Here the question is which of 10 crystals that contain tin has a maximum zone-centre phonon frequency without LO shift of 325 cm⁻¹, within 20 cm⁻¹. To answer it, I calculate the maximum zone-centre phonon frequency without LO shift with MACE-MPA-0+D3(BJ) in MACE 0.3.16, one crystal at a time. For each candidate, the volume per atom is known from earlier calculations and is given here.

```
candidate   structure  volume per atom (Å³)
HfSnSe2S2          Pm                  23.8
TiSn2Pb3O9         Pm                  13.6
Sr2HfSnO6        P4/m                  13.6
SnPbO3           Cmcm                  14.3
ZnCd2SnO4          Pm                  15.0
TiSn2SeS5        P3m1                  21.7
SiGeSn2O8         I-4                  10.2
Mg4ZrSnO8        P2/m                  11.5
ZnSnO3            R3m                  12.1
Pt2SnSe3S3         Cm                  21.4
```

Earlier results for crystals that contain tin show that those with a larger volume per atom mostly have a lower maximum zone-centre phonon frequency without LO shift. I use this to guide my choice.

The first candidate is HfSnSe2S2. Its maximum zone-centre phonon frequency without LO shift comes out as 302 cm⁻¹. Too low, so the next candidate should have a smaller volume per atom. I pick Pt2SnSe3S3, with 21.4 Å³, which gives 326 cm⁻¹. So this is the crystal the search was after, and I stop here.